The task was to set the biaxial strain in the (0001) plane so that ZnSiN2 (R3m) had a density of 4.805 g/cm³, within 0.010 g/cm³. Calculations with CHGNet 0.3.0 in the chgnet package answered it. The available settings were -3, -2, -1 and 0 %. No others could be used.

First we tried 0 %. That gave 4.670 g/cm³.

We had a value that was too low. The physics was clear: stretching a crystal usually lowers its density. So -2 % came next. Its result was 4.799 g/cm³.

This was within the tolerance. The search stopped.